The question here is at which share of Zn replaced by Al the lattice parameter a of ZnO (wurtzite) reaches 3.2202 Å, within 0.0005 Å. We answer it with PBEsol calculations in the unnamed code. Calculations are possible at 0, 4.17, 6.25 and 12.5 %, and at no other settings.

The first run, at 6.25 %, gives 3.2245 Å. We are above the target, but one run does not give us a slope. At 4.17 %, the next run gives 3.2270 Å.

From the last two runs, a linear estimate lands at about 9.8 %. The closest setting we have is 12.5 %. There the value is 3.2203 Å. This is within the tolerance of the target, so the search stops here.

The table below lists every run described above, in the order they were carried out.

| share replaced (%) | a (Å) |
|---|---|
| 6.25 | 3.2245 |
| 4.17 | 3.2270 |
| 12.5 | 3.2203 |